Aim: to find the pressure at which the lattice parameter a of In2CdSe4 (I-42m) reaches 5.813 Å, within 0.009 Å. Method: PBE calculations in VASP 6.6.1. Calculations can be carried out at the following settings only: 0, 1.5, 3 and 4.5 GPa.

At 4.5 GPa the first result is 5.706 Å. The current result is too low. It is known that pressure usually shortens the lattice parameters, so the search moves to 1.5 GPa, where the value is 5.813 Å. The result agrees with the target of 5.813 Å to within the tolerance, so the search is complete after two runs.